For GeSnTeSe (Pmc2_1), we want a band gap of 0.774 eV (within 0.010 eV) and ask which number of layers gives it. Calculations with LDA in PySCF were used to find out. The structures we used were relaxed beforehand with a different method, rev-vdW-DF2. Our choice was restricted to the settings we could actually run, which were 1, 2, 3 and 4 layers.

At 4 layers, the result is 0.582 eV. The value from the first run, at the extreme setting, was too low. With only one direction left to go, we moved on to 3 layers. This run gave 0.615 eV. The last step went the right way but not far enough, so we went on to 2 layers. It gives 0.686 eV. Since the last step helped but did not reach the target, we continued to 1 layer, which gives 0.776 eV. This meets the target of 0.774 eV within the tolerance, which ends the search.